I looked for the biaxial strain in the (001) plane that brings the Fermi velocity of Sn (I4_1/amd) to 12.822 ×10⁵ m/s, within 0.020 ×10⁵ m/s, using PBE in FLEUR and trying one setting after another. The geometries come from an earlier relaxation with PBEsol, not from these calculations. Bear in mind that the calculations can be set up at -2, -1, 0, +1 and +2 % and at no other settings.

I started at 0 % and got 12.930 ×10⁵ m/s. Since the result was too high and one point alone gives no direction, I added a run at +2 %, which came out at 12.640 ×10⁵ m/s.

A straight line through the last two runs reaches the target at about +0.7 %, and the nearest setting available is +1 %, which gave 12.810 ×10⁵ m/s. Since this lies within the tolerance, the search was complete after three runs.